Finding the share of P replaced by Sb that gives LaP (rock salt) a chosen density

We want to find the share of P replaced by Sb at which LaP (rock salt) has a density of 5.9 g/cm³, within 0.1 g/cm³. To find it, we use calculations with PBE, carried out in SIESTA. Calculations are available only at the following settings: 0, 25, 50, 75 and 100 %.

The search begins at 100 %, where the result is 6.2 g/cm³. Since the first run already sat at one end of the range of settings and its value was too high, the remaining candidates all lie on one side of it. Of these, 75 % comes next, and it gives 5.9 g/cm³. This lies close enough to the target, and we stop here.